This search looked for a crystal among 17 crystals that contain aluminium whose electronic permittivity was 4.3 to within 0.2. Each candidate was calculated separately with r2SCAN+D3(BJ)-ATM in the unnamed plane-wave code. For each candidate, minimum direct gap was available from earlier calculations and is shown here.

| candidate | minimum direct gap (eV) |
|---|---|
| Al3AsP2 (Imm2) | 1.9 |
| AlS (P6_3mc) | 2.8 |
| Al2GaInN4 (I-4) | 2.6 |
| CaAlAsO (P6_3mc) | 3.0 |
| NbAlO4 (Pbcn) | 3.3 |
| AlP (wurtzite) | 2.9 |
| AlCuSe2 (P6_3/mmc) | 1.5 |
| AlGaSe5 (I-4) | 2.1 |
| AlGaCu2O4 (R-3m) | 2.7 |
| AlCl3 (C2/m) | 5.9 |
| CaAlNO (Pmc2_1) | 2.8 |
| Sr2NbAlO6 (Fm-3m) | 3.5 |
| GaAlP2 (P3m1) | 2.1 |
| AlGa2As2P (P3m1) | 1.5 |
| AlCdNO (Pmc2_1) | 2.0 |
| Sr2TaAlO6 (Fm-3m) | 4.2 |
| Al3AsP2 (P3m1) | 2.9 |

For crystals that contain aluminium, earlier results indicated that electronic permittivity mostly fell as minimum direct gap rose, with a larger minimum direct gap giving a lower electronic permittivity. Candidates were chosen accordingly.

The first candidate was NbAlO4, with an electronic permittivity of 5.0. Since the last result exceeded the target, Sr2TaAlO6 was tried next, as its minimum direct gap of 4.2 eV was larger. It gave 4.0. A straight line through the last two results put the target at a minimum direct gap of about 3.9 eV. Of the remaining candidates, Sr2NbAlO6 came nearest, with 3.5 eV, and it gave 4.2. Sr2NbAlO6 reached the target of 4.3 with a result of 4.2.